# How the volume per atom of Cu (hcp) responds to biaxial strain in the (11-20) plane

The aim is to find the biaxial strain in the (11-20) plane at which the volume per atom of Cu (hcp) reaches 11.825 Å³, within 0.030 Å³. Calculations with WC in GPAW answer this. Calculations could be carried out at -2.4, -1.2, 0, +1.2 and +2.4 % and at no other settings.

Run one is at 0 %, with a result of 11.518 Å³. The result so far is too low. It is known that stretching a crystal usually gives it more volume. The next run therefore uses +1.2 %. It gives 11.664 Å³. A linear estimate from the last two points puts the target near +2.5 %. We run at +2.4 %, the closest setting available. The result is 11.809 Å³. This is close enough to the target value of 11.825 Å³. The search therefore ends.